Which of 14 crystals that contain arsenic has a maximum zone-centre phonon frequency without LO shift of 168.08 cm⁻¹, within 8.00 cm⁻¹? This is found by calculations with PET-OMAD-S in UPET, one candidate at a time.

For each candidate, bulk modulus has already been calculated. The results are given in the table.

| candidate | bulk modulus (GPa) |
|---|---|
| CdSnAs2 (I-42d) | 53.95 |
| CaCd2BiAs (P3m1) | 42.35 |
| ScCuAs2 (P4/nmm) | 99.24 |
| Al3InAs4 (R3m) | 63.41 |
| GaIn4As5 (Imm2) | 54.31 |
| Al2Ga2SbAs3 (Pm) | 60.94 |
| Al2AsP (F-43m) | 75.73 |
| Nb2AsP (Cm) | 166.79 |
| Al3Sb2As (Imm2) | 55.93 |
| Al3GaSb2As2 (Fmm2) | 56.71 |
| In3SbAsP (Cm) | 52.23 |
| TaNbAs2 (Cm) | 156.11 |
| Al2BAsP2 (I-4m2) | 95.66 |
| Ti2AlPt2As (Pmn2_1) | 166.38 |

For crystals that contain arsenic, earlier results indicate that bulk modulus and maximum zone-centre phonon frequency without LO shift mostly rise together. The candidates are chosen with this in mind.

The first candidate is Al2Ga2SbAs3. Its maximum zone-centre phonon frequency without LO shift comes out as 353.77 cm⁻¹. The result is too high. A lower bulk modulus is therefore sought. CaCd2BiAs is chosen (42.35 GPa), and it gives 162.77 cm⁻¹. The crystal sought has therefore been found.